Locating a chosen electronic permittivity within crystals of two elements

Which of 9 crystals of two elements has an electronic permittivity of 9.3, within 0.3? To answer this, I calculated the electronic permittivity of one candidate after another with PBE+D3 in VASP. For reference, the candidates and their band gap, known from earlier calculations, are:

\begin{tabular}{lr}
\hline
candidate & band gap (eV) \\
\hline
BeCl2 (CdI2 type) & 5.822 \\
MgF2 (fluorite) & 6.285 \\
BP (zinc blende) & 1.221 \\
BeCl2 (fluorite) & 1.931 \\
BaS (rock salt) & 2.199 \\
GaP (zinc blende) & 1.618 \\
SrF2 (fluorite) & 6.824 \\
AlP (zinc blende) & 1.598 \\
CdF2 (fluorite) & 2.919 \\
\hline
\end{tabular}

Earlier results for crystals of two elements show that those with a larger band gap mostly have a lower electronic permittivity. I used this to guide the choice of the next candidate. For the first candidate, BaS, the calculation gives 4.8. The value is below the target. Moving to a smaller band gap, I calculated AlP, whose band gap is 1.598 eV, and found 8.1. Drawing a straight line through the two most recent results gives a band gap of roughly 1.379 eV. I therefore calculated BP (1.221 eV), the nearest candidate left, and obtained 9.2. With this result, the crystal meets the target value 9.3, and no further candidates were needed.